## Matching the volume per atom to a target across crystals that contain phosphorus

Task: among 10 crystals that contain phosphorus, find one with a volume per atom of 25.67 Å³ ± 0.20 Å³. Each candidate is calculated separately with rSCAN in GPAW 26.7.0.

The candidates and their known mean atomic mass:

| candidate | mean atomic mass (u) |
|---|---|
| AlGa3P4 (Amm2) | 45.0 |
| In4As3P (P-43m) | 89.4 |
| AlP (P6_3/mmc) | 29.0 |
| Al4AsP3 (Amm2) | 34.5 |
| Al2AsP (R3m) | 40.0 |
| Al2AsP (Cm) | 40.0 |
| GaBPN (P3m1) | 31.4 |
| Al3AsP2 (P3m1) | 36.3 |
| InP (wurtzite) | 72.9 |
| Al2Ga2AsP3 (Pm) | 45.2 |

Among crystals that contain phosphorus, a higher mean atomic mass has mostly gone with a larger volume per atom in earlier results, and the search uses this.

Starting with Al2AsP (Cm), the volume per atom comes out at 21.64 Å³. The value falls short of the target, so the next candidate has a higher mean atomic mass. InP, at 72.9 u, gives 25.63 Å³. This crystal is the one sought, and the search ends here.